To find which of 11 crystals that contain nitrogen reaches a minimum direct gap of 2.3 eV within 0.2 eV, candidates are calculated in turn with r2SCAN+D4 in VASP 6.6.1.

The mean nearest-neighbour distance of each candidate is already known from earlier calculations and is listed in the table below.

| candidate | structure | mean nearest-neighbour distance (Å) |
|---|---|---|
| GaB3N4 | Imm2 | 1.5010 |
| GaBAsN | P-6m2 | 1.8925 |
| GaN | wurtzite | 1.9429 |
| GaN | zinc blende | 1.9447 |
| CsCN | Amm2 | 1.8670 |
| GaIn3N4 | Pm | 2.0495 |
| AlGa2N3 | P3m1 | 1.9112 |
| Ga2PN | P-4m2 | 2.1198 |
| NaAuC2N2 | R-3 | 1.5210 |
| H4C4NO | C2/c | 1.1187 |
| Si3N4 | I-43d | 1.7399 |

In earlier results for crystals that contain nitrogen, candidates with a larger mean nearest-neighbour distance have mostly had a smaller minimum direct gap. This is used here to narrow the choice. Starting with Si3N4, we obtain 4.9 eV. The value is above the target. The next candidate therefore has a larger mean nearest-neighbour distance: Ga2PN, at 2.1198 Å, gives 1.0 eV. A straight line through the last two results puts the target at a mean nearest-neighbour distance of about 1.9932 Å. Of the crystals left, GaN (zinc blende) comes nearest (1.9447 Å), and it gives 2.2 eV. The result falls within the tolerance, so this crystal is the one sought, found after three runs.